We want to find the biaxial strain in the (001) plane at which Na3IO (Pm-3m) has a minimum optical phonon frequency of 86.80 cm⁻¹, give or take 0.60 cm⁻¹. To do so, we run calculations with PBE in VASP. It helps to keep in mind that the calculations cover just -2.4, -1.2, 0, +1.2 and +2.4 %, and nothing beyond these settings.

A first calculation at 0 % yields 95.36 cm⁻¹.

That is too high, and a single run does not show which way to move, so a second run is made at +2.4 %. It gives 86.61 cm⁻¹.

The target of 86.80 cm⁻¹ has now been reached closely enough, and the search finishes after two runs.

An interpolation between the runs suggests that the value would be exactly 86.80 cm⁻¹ at about +2.35 %.